At which biaxial strain in the (100) plane does the volume per atom of Ba2TaSnO6 (P4/mmm) equal 14.26 Å³, within 0.04 Å³? PBEsol calculations in VASP are used to answer this. Runs are available at -1.2, 0, +1.2 and +2.4 % and at no intermediate or further settings.

Starting at +1.2 %, the calculated value is 14.77 Å³. So far the result is too high. From physics, stretching a crystal usually gives it more volume. Accordingly, 0 % was run next, and it gave 14.51 Å³. From the last two runs, a linear estimate gives roughly -1.2 %. The next run is therefore at -1.2 %, the nearest possible setting, and gives 14.25 Å³. This meets the target within the tolerance. The search stops here, with three runs made in total.